The question is at which biaxial strain in the (001) plane the Fermi velocity of CuW (P4/mmm) reaches 5.94 ×10⁵ m/s, within 0.05 ×10⁵ m/s. Calculations with PBEsol in VASP answer it. The calculations cover only the settings -3, -2, -1 and 0 %.

Starting at 0 %, the value is 5.00 ×10⁵ m/s.

The opening run used the extreme setting at one end. Its result was too low. So the search moves inward to −1 %. This gives 5.33 ×10⁵ m/s.

By a linear estimate from the last two runs, the target lies at about −2.8 %. The next run is at −3 %, the closest setting. It gives 5.93 ×10⁵ m/s.

The result is close enough to the target. The search took three runs.

All runs described above are collected in the following table. They appear in the order of calculation.

| strain (%) | mean Fermi velocity (×10⁵ m/s) |
|---|---|
| 0 | 5.00 |
| −1 | 5.33 |
| −3 | 5.93 |